### Finding the biaxial strain in its plane that gives MnCdCl4 (single layer) a wanted mean nearest-neighbour distance

This entry determines, by PBEsol calculations in Quantum ESPRESSO, the biaxial strain in its plane at which MnCdCl4 (single layer) attains a mean nearest-neighbour distance of 2.5530 Å within 0.0010 Å. Calculations can be done at 0, +1.2, +2.4 and +3.6 % and at no other settings.

The first run, at +3.6 %, gives 2.5622 Å.

Because stretching a crystal usually moves its atoms apart, a value that is too high tells me which side to search. I choose +2.4 % and obtain 2.5526 Å.

This result lies close enough to 2.5530 Å, and the search ends after two runs.

By interpolating between the runs I estimate that exactly 2.5530 Å is reached at about +2.45 %.